Among 11 crystals that contain tantalum, we look for one with a formation energy of -1.1102 eV/atom, within 0.0400 eV/atom. The formation energy is calculated for one candidate at a time with PBE+D3(BJ) in GPAW.

The starting point is the mean nearest-neighbour distance of each candidate, which earlier calculations have already supplied:

```
candidate           mean nearest-neighbour distance (Å)
TaGaAs2Br2 (Pm)                                    2.59
HfTaW2S8 (P-6m2)                                   2.46
TaSnSe2S2 (P2/m)                                   2.55
TaNbW2SeS7 (Pm)                                    2.44
TaNbW2Se3S5 (Pm)                                   2.46
YTaBr8 (P2)                                        2.55
TaWSe4 (P-3m1)                                     2.56
Ta2NbWSe8 (P3m1)                                   2.58
TaMo2SnSe8 (P-6m2)                                 2.61
YTaBr7F (P1)                                       2.42
TaSe2 (P6_3/mmc)                                   2.60
```

Among crystals that contain tantalum, a larger mean nearest-neighbour distance has mostly gone together with a higher formation energy in earlier results, and the search makes use of this. We start with TaGaAs2Br2. Its formation energy is -0.4006 eV/atom. The last result lies above the target, which calls for a smaller mean nearest-neighbour distance. The candidate HfTaW2S8, at 2.46 Å, yields -1.0951 eV/atom. The calculation for HfTaW2S8 gives -1.0951 eV/atom, close enough to -1.1102 eV/atom, and the search ends after two runs.